The question is which of 14 films with (11-20) faces reaches a minimum direct gap of 3.6 eV to within 0.2 eV. Candidates are calculated one after another with r2SCAN+D3(BJ)-ATM in the unnamed plane-wave code. Earlier calculations give the following values of mean nearest-neighbour distance for the candidates.

```
candidate          crystal structure    film  mean nearest-neighbour distance (Å)
Ga2BSbAs2(11-20)                P3m1   5.8 Å                                2.267
CuScO2(11-20)                   R-3m   8.0 Å                                1.872
Zr2AuIrSn2(11-20)                R3m   4.5 Å                                2.633
Li2TaNbO6(11-20)                 R-3  10.3 Å                                1.883
GaInF6(11-20)                    R-3   5.2 Å                                1.856
RbBrO3(11-20)                    R3m   9.2 Å                                1.921
Ga2SbAs(11-20)                  P3m1   6.3 Å                                2.482
InP(11-20)                  wurtzite   8.4 Å                                2.514
MgSnO3(11-20)                    R-3  10.7 Å                                2.006
Ca2NCl(11-20)                   R-3m   9.0 Å                                2.432
Sc3AlN4(11-20)                  R-3m   7.7 Å                                2.070
KSrCO3F(11-20)                 P-6m2  10.5 Å                                1.817
LiTaO3(11-20)                    R3c   7.8 Å                                1.896
KBrO3(11-20)                     R3m   8.9 Å                                1.887
```

Within films with (11-20) faces, the mean nearest-neighbour distance and the minimum direct gap have so far tended to move in opposite directions, those with a larger mean nearest-neighbour distance mostly having a smaller minimum direct gap. This informs the selection.

The search starts with InP(11-20), which gives 1.9 eV. Below target. Next: Ga2BSbAs2(11-20), smaller mean nearest-neighbour distance (2.267 Å). Result: 0.4 eV. For Ga2BSbAs2(11-20) the value moved in the wrong direction. The mean nearest-neighbour distance is thus not the only factor, and further candidates are calculated. Since the value lies below the target, KSrCO3F(11-20) is chosen for its smaller mean nearest-neighbour distance of 1.817 Å. Its result is 4.3 eV. Linear estimate from the last two results: a mean nearest-neighbour distance of about 1.898 Å. The closest candidate left is LiTaO3(11-20), at 1.896 Å, which gives 3.6 eV. The result matches the target of 3.6 eV, so this crystal is the one looked for, found after four runs.